For Sb4Te3Se3 (single layer), the question is which strain along a shortest lattice vector under uniaxial stress gives an electron affinity of 4.79 eV within 0.01 eV. Each run is a PBE calculation in CP2K 2026.2. The answer is limited to the computed settings, which are 0, +0.75, +1.5 and +2.25 %.

The first run, at 0 %, gives 4.69 eV.

Because the first run, at the end of the range, gave too low a value, all remaining candidates lie on one side. The next is +1.5 %, with a result of 4.79 eV. The result lies within the tolerance, and the search stops here.